## Picking one of the crystals that contain germanium by its elastic constant C33

The search runs over 10 crystals that contain germanium. The target elastic constant C33 is 76.2 GPa, within 9.0 GPa. One candidate at a time gets a SevenNet-0 calculation in SevenNet.

The table below lists the volume per atom for each candidate. These values come from earlier calculations.

```
candidate   structure  volume per atom (Å³)
WSiGe            I4mm                 14.50
CsKGeH6O6          R3                 11.47
CdGeSe2        P4/mmm                 23.20
Hf2GeO6         P-3m1                 10.41
CoNi2Ge6       I4/mmm                 15.55
Hf2NiPtGe2        R3m                 18.15
ZrGe2O6         P-31m                 10.82
SiGeSn2          P3m1                 28.78
HfSi4Ge5        I-4m2                 22.95
ZrHfGe2O8         I-4                 10.68
```

Here is a rule of thumb for crystals that contain germanium. When the volume per atom is larger, the elastic constant C33 is mostly lower. Earlier results support this, and we use it to choose.

1. We calculate HfSi4Ge5 first and get 125.9 GPa.
2. That is too high. So we want a crystal whose volume per atom is larger. We take CdGeSe2, with a volume per atom of 23.20 Å³. It gives 122.1 GPa.
3. Too high. We move to SiGeSn2, whose volume per atom is larger at 28.78 Å³. That gives 82.0 GPa.

This is close enough to 76.2 GPa. So this crystal is the one we wanted.